Task: search 12 crystals that contain barium for a maximum zone-centre phonon frequency without LO shift of 288.68 cm⁻¹ within 20.00 cm⁻¹, running SevenNet-l3i5+D3(BJ) in SevenNet 0.13.0 for one candidate at a time. From earlier calculations, the candidates have the following values of volume per atom.

```
candidate            volume per atom (Å³)
BaSrZr2O6 (Pmm2)                     14.9
Ba7CaSn8O24 (Pm-3m)                  14.3
BaCaTi2O6 (R3m)                      12.4
BaNaHfNbO6 (F-43m)                   13.7
Ba2TiPbO6 (Fm-3m)                    14.5
Ba2ZrSnO6 (P4/mmm)                   14.8
BaPbSO (R3m)                         24.5
BaMgTeSe (R3m)                       29.7
Ba7CaPb8O24 (Pm-3m)                  16.1
BaGaBCl2O3 (P6_3/m)                  16.8
BaCaSO (R3m)                         21.9
Ba2SrTi3O9 (Pmm2)                    12.7
```

Guide: in earlier results for crystals that contain barium, the maximum zone-centre phonon frequency without LO shift is mostly lower where the volume per atom is larger.

The first candidate is BaSrZr2O6, with a maximum zone-centre phonon frequency without LO shift of 743.72 cm⁻¹.

This is too high, so a crystal with a larger volume per atom comes next: BaPbSO, with a volume per atom of 24.5 Å³. It gives 292.71 cm⁻¹.

The search ends here: this crystal is the one sought, after two runs.